At which pressure does the mean nearest-neighbour distance of Al3NiW (I4mm) reach 2.563 Å, within 0.003 Å? Calculations with PBE in VASP 6.6.1 answer this. The available runs use 0, 2.5, 5, 7.5 and 10 GPa, and nothing lies in between.

Starting at 0 GPa, we find 2.602 Å. At this point the value is too high. The next run uses 2.5 GPa, because pressure usually brings the atoms closer together, and it gives 2.588 Å.

A linear estimate from the last two runs puts the target near 7.0 GPa. We run the nearest available setting, 7.5 GPa, and obtain 2.562 Å. This lies within the tolerance, so the search stops after three runs.